**Matching a wanted elastic constant C44 within crystals that contain copper**

Which of 11 crystals that contain copper has an elastic constant C44 of 55.0 GPa, within 3.0 GPa? Candidates are calculated one at a time, using PET-OMat-S in UPET.

The volume per atom of every candidate is known from earlier calculations. It is listed below.

```
candidate,structure,volume per atom (Å³)
Na3CuI4,R-3m,31.37
TiCoCuRu,P4mm,13.00
InCuSn2,P-3m1,24.46
CdCuAgSiSe4,I-4,24.66
CoCuSn2,P-6m2,18.18
In7Ni4Cu3,P3m1,20.11
TiCoCuAg,P4mm,14.19
CuPtSeO,R3m,14.67
Ta2CoCu,P4/mmm,14.63
Al2CuAsTe2,I-4m2,26.41
CoCuTeSe,R3m,17.76
```

The choice is guided by earlier results for crystals that contain copper. There, a larger volume per atom usually means a lower elastic constant C44.

The first candidate is InCuSn2. Its elastic constant C44 comes out at 17.4 GPa. The value lies below the target. A candidate with a smaller volume per atom is needed. CoCuSn2, at 18.18 Å³, gives 53.5 GPa. This is the crystal that was looked for. The search took two runs.